Which of the crystals that contain zirconium has the wanted elastic constant C11

The goal is to find which of 12 crystals that contain zirconium has an elastic constant C11 of 273.1 GPa, within 10.0 GPa. The elastic constant C11 is calculated with PET-OMAD-S in UPET, one candidate at a time. The table below lists the formation energy of each candidate. These values come from earlier calculations.

| candidate | formation energy (eV/atom) |
|---|---|
| ZrHf (R-3m) | 0.0455 |
| ZrTa4C5 (R-3m) | −0.7716 |
| ZrSnS4 (I-4) | −0.7287 |
| ZrPd12Si3Ge2 (P-6) | −0.6883 |
| Zr2Nb3N5 (R-3m) | −1.4943 |
| ZrSiGeC (P3m1) | −0.1080 |
| Zr4AlGe (P-6m2) | −0.5183 |
| ZrNb3Al2C2 (P3m1) | −0.6130 |
| Zr2HfCN2 (P3m1) | −1.6808 |
| ZrHf4C5 (R-3m) | −0.9945 |
| ZrTaN2 (P-3m1) | −1.3493 |
| ZrTiIr4 (F-43m) | −0.5219 |

The choice of candidate follows earlier results. For crystals that contain zirconium, the elastic constant C11 mostly falls as the formation energy rises.

1. For the first run, I chose ZrSiGeC. Its calculated elastic constant C11 is 179.7 GPa.
2. Since the value is too low, the search moves to a lower formation energy. The next candidate is Zr4AlGe, with −0.5183 eV/atom. It gives 186.0 GPa.
3. The value lies below the target. A crystal with a lower formation energy is therefore next. This is ZrTa4C5, at −0.7716 eV/atom. The result is 493.6 GPa.
4. Following a linear estimate, the target should lie at a formation energy of about −0.5900 eV/atom. No remaining crystal is closer to this than ZrNb3Al2C2, at −0.6130 eV/atom. Its result is 266.4 GPa.

The result lies within the tolerance. This crystal is the answer, found after four runs.